On the volume per atom of crystals that contain cobalt and the search for a target value

A crystal with a volume per atom of 8.440 Å³ within 0.300 Å³ is sought among 14 crystals that contain cobalt. The calculations, performed one candidate at a time, employ PET-MAD-S 1.6 in UPET.

Known values of mean atomic mass for the candidates are given below.

```
candidate   structure  mean atomic mass (u)
Li2VCo3O8        R-3m                    26
Hf4Co4Si7      I4/mmm                    76
CoNi2IrSi4         Pm                    60
VCoB2           I-4m2                    33
AlCo3C          Pm-3m                    43
Sc3CoC4          Immm                    30
Li2Mg4CoAu       R-3m                    46
CoAuSn2          P3m1                   123
CoCuAgSn         Pmm2                    87
ScCo3B2        P6/mmm                    41
CoNi3Si4           R3                    43
CoPtO2           R-3m                    72
CoNiB2           Amm2                    35
CoGe2            Cmce                    68
```

Among crystals that contain cobalt, previous calculations indicate that a higher mean atomic mass generally accompanies a larger volume per atom, and the selection is made accordingly. For the first candidate, AlCo3C, the calculation yields 10.032 Å³. The result being too high, the search proceeds to VCoB2, whose mean atomic mass of 33 u is lower. It returns 8.261 Å³. Accordingly, this is the crystal in question, and the search ends here.